Searching crystals of space group P3m1 for a target mean nearest-neighbour distance

I ask which of 13 crystals of space group P3m1 has a mean nearest-neighbour distance of 1.81 Å, within 0.03 Å, and calculate the mean nearest-neighbour distance one candidate at a time with CHGNet 0.3.0 in the chgnet package. Each candidate's mean atomic mass is known in advance, as listed in the following table.

```
candidate   mean atomic mass (u)
CdPbS2                        96
CoCu2AuSn4                   107
SrGaSnH                       69
ZnGeN2                        42
ZnSiN2                        30
ScAl2InN4                     34
Si3GeC4                       26
GaAl3N4                       26
Si3Ge2Sn                      58
GaInAs2                       84
ZnSnN2                        53
LaYO3                         55
Ir3Ru4                       140
```

Among crystals of space group P3m1, a higher mean atomic mass has mostly gone with a larger mean nearest-neighbour distance in earlier results, and I rely on this to choose among the candidates. For the first candidate, ZnGeN2, the calculation gives 1.89 Å. The result exceeds the target. I therefore choose ScAl2InN4, whose mean atomic mass is lower at 34 u, and obtain 1.97 Å. Contrary to the rule of thumb, ScAl2InN4 lies further from the target, which shows that the mean atomic mass alone does not decide the outcome. Since the value is too high, the next candidate should have a lower mean atomic mass. I take Si3GeC4 (26 u), which yields 1.82 Å. The value agrees with 1.81 Å within the tolerance, so this crystal is the answer to the search.